**Selection of a crystal from crystals that contain iron by its c-axis product of resistivity and mean free path**

A crystal with a c-axis product of resistivity and mean free path of 4.84 ×10⁻¹⁶ Ω m², to within 0.40 ×10⁻¹⁶ Ω m², is to be found among 10 crystals that contain iron. Each candidate is calculated in turn with PBEsol in VASP. For each candidate, the volume per atom had already been calculated. These values are collected in the table below.

```
candidate  structure  volume per atom (Å³)
MnFe2Co         P3m1                   9.9
FeNi3         P4/mmm                  10.6
Fe2CoPt       I4/mmm                  12.1
CaFe2P2       I4/mmm                  13.9
FeCo2Pt        P-6m2                  12.1
FeNi2Cu          R3m                  10.8
FeCoPd          I4mm                  12.3
VFe        CsCl type                  11.5
FeCo3         P4/mmm                  10.6
MnFeNi          P3m1                  10.2
```

A trend known from earlier results for crystals that contain iron was used: a larger volume per atom mostly goes with a larger c-axis product of resistivity and mean free path. The search begins with CaFe2P2, which gives 12.82 ×10⁻¹⁶ Ω m². The last value lies above the target. Moving to a smaller volume per atom, VFe (11.5 Å³) is calculated, and 5.26 ×10⁻¹⁶ Ω m² is obtained. A crystal with a smaller volume per atom is required, as the last value is too high. FeNi2Cu, whose volume per atom is 10.8 Å³, yields 11.24 ×10⁻¹⁶ Ω m². With FeNi2Cu, the search moves away from the target, contrary to the rule of thumb. The volume per atom is therefore not decisive on its own. The search is continued. Since the value is too high, a candidate with a smaller volume per atom is chosen. MnFe2Co (9.9 Å³) gives 4.60 ×10⁻¹⁶ Ω m². The target 4.84 ×10⁻¹⁶ Ω m² is thereby met, so this crystal was taken as the one looked for.